Using SIESTA 5.4.2 with BLYP+D3, I determine which of 9 crystals of four elements has a mean nearest-neighbour distance of 2.988 Å, to within 0.020 Å, by calculating one candidate after another. The mean atomic mass is already known for each candidate:

| candidate | structure | mean atomic mass (u) |
|---|---|---|
| NaLaMg4As4 | P2/m | 56 |
| NaLaMg4Sb4 | P2/m | 75 |
| NaLaMg4Bi4 | P2/m | 110 |
| Mg2Zn2SeS3 | P3m1 | 44 |
| Mg2PbTe2Se | Imm2 | 98 |
| Al2GaSb2P | Cm | 66 |
| NaLaMg4P4 | P2/m | 38 |
| SiGeSnO6 | P1 | 35 |
| Zn3CdTeS3 | R3m | 67 |

Guide for the search: among crystals of four elements, earlier results show that a higher mean atomic mass mostly comes with a larger mean nearest-neighbour distance. My first calculation is for Zn3CdTeS3. It gives 2.425 Å. The value is below the target. I move to Mg2PbTe2Se, whose mean atomic mass is higher (98 u), and obtain 2.758 Å. Too low. The next candidate has a higher mean atomic mass: NaLaMg4Bi4 (110 u). The result is 2.975 Å. With this crystal the target is met, and I end the search after three runs.